Screening crystals that contain tin for a target band gap

Which of 15 crystals that contain tin has a band gap of 1.44 eV, within 0.09 eV? The band gap is calculated for one candidate at a time, with PBEsol in the unnamed code.

The table below shows the formation energy for each candidate. The values come from earlier calculations.

| candidate | structure | formation energy (eV/atom) |
|---|---|---|
| TiSnPb2O6 | P4/mmm | -1.8879 |
| InCuAuSn | P3m1 | -0.1483 |
| Ge5Sn2Pb3 | C2 | 0.1855 |
| Sn4TeS3 | R-3m | -0.4111 |
| Hf3SiGe2Sn2O16 | Pmm2 | -2.4256 |
| GeSnAs2 | I-42d | 0.1375 |
| HfSnS4 | Imma | -0.9584 |
| SrSn2PbO6 | P4/mmm | -1.8474 |
| In4Sn3Pb | I-42m | 0.0393 |
| Au3SnSb2 | Cmmm | -0.0013 |
| Sc2TiSnO7 | Cm | -2.9022 |
| Fe2CoSn | F-43m | 0.0014 |
| Ti2SiSnO8 | Cmm2 | -2.6128 |
| ZrHfSn2Pb4O12 | Amm2 | -1.9976 |
| Mg2GeSnAs2P2 | C2 | -0.2676 |

For crystals that contain tin, earlier results link the formation energy and the band gap. A higher formation energy mostly means a smaller band gap. The choice of candidates follows this rule.

For Ti2SiSnO8, the first candidate, the calculated band gap is 1.64 eV. The result is above the target. The next choice is Hf3SiGe2Sn2O16, with a higher formation energy of -2.4256 eV/atom. It gives 1.81 eV. Against the rule of thumb, Hf3SiGe2Sn2O16 gives a value further from the target. The formation energy does not tell the whole story. We continue. Since the value is too high, we move to a higher formation energy. The candidate is ZrHfSn2Pb4O12 (-1.9976 eV/atom), which gives 2.31 eV. The result for ZrHfSn2Pb4O12 moved away from the target, against the rule of thumb. So the formation energy is not all that counts. The search goes on. Since the value is too high, we move to a higher formation energy. The candidate is HfSnS4 (-0.9584 eV/atom), which gives 0.31 eV. By a linear estimate, the target needs a formation energy of about -1.5455 eV/atom. Among the remaining crystals, SrSn2PbO6 is closest at -1.8474 eV/atom. Its result is 1.42 eV. This is the crystal we were looking for. No more candidates are needed.